For PtSn3Se8 (P-3m1), the biaxial strain in the (0001) plane is sought that gives a density of 6.604 g/cm³, with a tolerance of 0.006 g/cm³. All runs use rev-vdW-DF2 in VASP 6.6.1. The protocol allows calculations at -1.6, -0.8, 0, +0.8 and +1.6 % and at no intermediate or further settings.

Starting at 0 %, the calculation yields 6.633 g/cm³. The current result is too high. It is known that stretching a crystal usually lowers its density, so the search moves to +0.8 %, where the value is 6.603 g/cm³.

The value is within the tolerance, which ends the search after two runs. By interpolation between the runs, the setting for exactly 6.604 g/cm³ is about +0.773 %.